The biaxial strain in the (010) plane is varied until the mean nearest-neighbour distance of CrPdO2 (C2/m), calculated with PBE in VASP 6.6.1, lies within 0.0020 Å of 1.9730 Å. The choice is limited to -2.25, -1.5, -0.75 and 0 %, since runs are possible only there.

Starting at 0 %, the value is 1.9926 Å.
−0.75 % comes next and gives 1.9821 Å. It was chosen because the value so far is too high and stretching a crystal usually moves its atoms apart.
A linear estimate from the last two runs puts the target near −1.40 %. The closest available setting is −1.5 %, which gives 1.9717 Å.
That is close enough to 1.9730 Å. The search needed three runs in all.